Goal: find the biaxial strain in the (0001) plane at which BeO (wurtzite) has a minimum direct gap of 7.635 eV (±0.020 eV). All runs used PBEsol in Quantum ESPRESSO 7.5. Runs are only available at -1, -0.5, 0, +0.5 and +1 %.

The first run, at 0 %, gives 7.524 eV. That falls short, and the direction isn't clear from one run. At +0.5 % I get 7.417 eV.

The last two runs, joined by a straight line, put the target near -0.52 %. The closest available, -0.5 %, gives 7.621 eV. That is close enough, so the search stops after three runs.